For Fe2CoRh (Cmmm), the biaxial strain in the (100) plane is sought at which the volume per atom comes to 12.11 Å³, with a tolerance of 0.01 Å³. Each run is a PBEsol calculation in VASP. Calculations are available only at 0, +0.5, +1 and +1.5 %.

The first run, at 0 %, gives 11.96 Å³. It is known that stretching a crystal usually gives it more volume. Given a result that is too low, the search continued with +1 %, which gave 12.06 Å³. A linear estimate from the last two runs places the target near +1.50 %. The closest setting that can be used is +1.5 %, and it yields 12.11 Å³. The result is close enough to 12.11 Å³ to lie within the tolerance, so the search stops here.